### Screening crystals that contain nitrogen for a given band gap

The search covers 16 crystals that contain nitrogen, with the goal of a band gap of 5.9 eV to within 0.1 eV. Candidates are calculated one by one with HSE06@PBE as implemented in GPAW. The crystal structures were relaxed beforehand with a different method, rev-vdW-DF2. Before the search, the mean atomic mass of all candidates is known. The values are given below.

| candidate | structure | mean atomic mass (u) |
|---|---|---|
| InB3N4 | C2/m | 25 |
| InB2N3 | R-3c | 30 |
| AlGa2N3 | Cmcm | 35 |
| AlBN2 | P3m1 | 16 |
| AlBN2 | P-62m | 16 |
| Al3B5N8 | C2 | 15 |
| InBN2 | Pmmn | 38 |
| InBN2 | Cmm2 | 38 |
| Tl2NCl | Pmn2_1 | 115 |
| AlGaBN3 | P3m1 | 25 |
| AlGaB2N4 | P3m1 | 22 |
| GaB2PN2 | Cm | 25 |
| AlN | P6_3/mmc | 20 |
| BN | zinc blende | 12 |
| Ga2B2AsN3 | Pmm2 | 35 |
| InB2N3 | Amm2 | 30 |

Earlier results for crystals that contain nitrogen indicate that the mean atomic mass and the band gap mostly move in opposite directions. Candidates with a higher mean atomic mass are therefore expected to have a smaller band gap.

1. The calculation for AlBN2 (P3m1), the first candidate, gives 2.0 eV.
2. The result lies below the target, so the search turns to BN, whose mean atomic mass of 12 u is lower. Its calculated value is 5.9 eV.

Since this result is within the tolerance of the target value, the search among the candidates is complete.